**Finding the biaxial strain in the (001) plane that gives TiSe2O6 (P2_1/c) a wanted density**

The task: find the biaxial strain in the (001) plane at which TiSe2O6 (P2_1/c) has a density of 3.94 g/cm³, to within 0.01 g/cm³. Each run is a PBEsol calculation in VASP. Only the settings -0.8, 0, +0.8 and +1.6 % are available for runs.

At +1.6 %, the first result is 3.90 g/cm³. So far the result is too low. We know that stretching a crystal usually lowers its density, so we move to 0 % and get 3.96 g/cm³.

Draw a straight line through the last two results: it hits the target near +0.53 %. The nearest setting we can use is +0.8 %, and it gives 3.93 g/cm³. This meets the target within the tolerance, and the search ends.